This search concerns LiCl (rock salt). We want the biaxial strain in the (111) plane at which its mean nearest-neighbour distance is 2.6041 Å, within 0.0020 Å. All runs use SevenNet-0 in SevenNet 0.13.0. Only the settings 0, +1, +2 and +3 % can be used for the runs.

The first run is at 0 %. It gives 2.5685 Å. The current value is too low. Because stretching a crystal usually moves its atoms apart, the next setting is +2 %. This run gives 2.5920 Å.

A straight line through the last two runs reaches the target at about +3.0 %. The nearest available setting is +3 %. It gives 2.6043 Å. This is close enough to 2.6041 Å. We stop after three runs.